We search for the strain along [100] under uniaxial stress at which the transverse strain of TiTaPb2O6 (P4/mmm) equals 0.129 % within 0.030 %, using SevenNet-l3i5 in SevenNet. Runs can only be done at -1, -0.5, +0.5 and +1 %. Nothing in between is available.

We start at +1 % and obtain −0.266 %.

The value so far is too low. Since a crystal that is stretched in one direction usually shrinks across it, the next run moves to −0.5 %, which gives 0.137 %.

That is close enough to the target of 0.129 %, so the search stops here after two runs.